For SrTiO3 (Amm2), we search for the strain along [001] under uniaxial stress that brings the minimum direct gap to 2.700 eV, within 0.030 eV. Each run uses revPBE in FLEUR. We use crystal structures that PBE relaxed beforehand. Only the settings -3, -1.5, 0, +1.5 and +3 % are available for a run, and the search stays within them.

The first run, at -1.5 %, gives 2.461 eV. Too low, and with only one run we cannot yet choose a direction. At +1.5 %, the second run yields 2.692 eV. This lies within the tolerance, so the search stops after two runs.